How to tune the volume per atom of Ti2CrN3 (Immm) through the biaxial strain in the (001) plane

We look for the biaxial strain in the (001) plane at which Ti2CrN3 (Immm) has a volume per atom of 9.23 Å³. A result within 0.02 Å³ of this counts as a match. All runs use PBEsol in GPAW 26.7.0. To answer this, we work with a short list of settings: -1.6, -0.8, 0, +0.8 and +1.6 %. No other settings can be used for the runs.

As a starting point we choose +0.8 %, and the calculation gives 9.13 Å³. At this point the result is too low. Here a basic fact helps us: stretching a crystal usually gives it more volume. Following it, we choose +1.6 % for the next run and obtain 9.22 Å³. This is within the tolerance, so we stop. In total the search needed two runs.